Target: a mean nearest-neighbour distance of 2.052 Å for SnO2 (Pbcn), within 0.001 Å, to be reached by adjusting the thickness of a film with (001) faces. Runs use SevenNet-0 in SevenNet. Runs are possible only at 5.3, 7.9, 10.5 and 13.1 Å.

Starting at 10.5 Å: 2.048 Å. Too low. With one point the direction is unknown, so the next run is at 13.1 Å, giving 2.052 Å. Close enough to 2.052 Å, and the search stops here.